## Screening crystals that contain bromine by electronic permittivity

Which of 8 crystals that contain bromine has an electronic permittivity of 5.4, within 0.1? Candidates are calculated one at a time, using PBE in Quantum ESPRESSO. The structures were relaxed beforehand with PBEsol. Each candidate has a band gap from earlier calculations. These are listed below.

```
candidate  structure  band gap (eV)
Tl3IBr2        P-6m2            1.7
K4IBr2Cl      I4/mmm            4.0
PbBr2         rutile            2.5
Cs2BrF       Heusler            5.0
K4Br3Cl        Im-3m            4.3
Cs3I2Br       I4/mmm            4.0
Cs2BrCl      Heusler            5.0
Cs2IBr       Heusler            4.3
```

Earlier results cover crystals that contain bromine. In these, the electronic permittivity is mostly lower where the band gap is larger. The search uses this as a guide. First up: K4IBr2Cl, with a calculated electronic permittivity of 2.9. The result is too low. Next is Tl3IBr2, with a smaller band gap (1.7 eV). It gives 5.4. The result matches 5.4. This crystal is the answer.